# Screening crystals that contain carbon for a wanted density of states near the Fermi level

Goal: find, among 11 crystals that contain carbon, a crystal whose density of states near the Fermi level is 0.40 states/eV per atom give or take 0.01 states/eV per atom. Method: rVV10, code: unnamed code, one crystal per run. The table below lists the mean nearest-neighbour distance of each candidate, taken from earlier calculations.

```json
[
  {"candidate": "SnGeSiC (R3m)", "mean nearest-neighbour distance (Å)": 2.17},
  {"candidate": "TaSnPbC (R3m)", "mean nearest-neighbour distance (Å)": 2.39},
  {"candidate": "Si4Ge2SnC3 (P3m1)", "mean nearest-neighbour distance (Å)": 2.12},
  {"candidate": "Si2GeSnC2 (P3m1)", "mean nearest-neighbour distance (Å)": 2.07},
  {"candidate": "TaGeSnC (R3m)", "mean nearest-neighbour distance (Å)": 2.31},
  {"candidate": "Mo3GeSnC3 (P3m1)", "mean nearest-neighbour distance (Å)": 2.24},
  {"candidate": "AlBSeC (P3m1)", "mean nearest-neighbour distance (Å)": 2.09},
  {"candidate": "Ti3GeSnC3 (P3m1)", "mean nearest-neighbour distance (Å)": 2.16},
  {"candidate": "GeSn2C2 (R3m)", "mean nearest-neighbour distance (Å)": 2.08},
  {"candidate": "Si4Ge2PbC3 (P3m1)", "mean nearest-neighbour distance (Å)": 2.12},
  {"candidate": "Sn2C3 (R-3m)", "mean nearest-neighbour distance (Å)": 1.91}
]
```

Among crystals that contain carbon, a larger mean nearest-neighbour distance mostly goes with a higher density of states near the Fermi level, according to earlier results. This tells us where to look first. First up is Sn2C3, with a result of 0.25 states/eV per atom. The result is below the target. We move to a larger mean nearest-neighbour distance and pick Si2GeSnC2 (2.07 Å), which gives 0.32 states/eV per atom. From the two latest results, a straight line gives a mean nearest-neighbour distance of roughly 2.25 Å. Among those left, Mo3GeSnC3 is nearest with 2.24 Å, and its result is 0.45 states/eV per atom. A linear estimate from the last two results points to a mean nearest-neighbour distance of about 2.17 Å. The closest remaining candidate is SnGeSiC, at 2.17 Å. It gives 0.39 states/eV per atom. This is close enough to the target of 0.40 states/eV per atom, and the search ends with this crystal after four runs.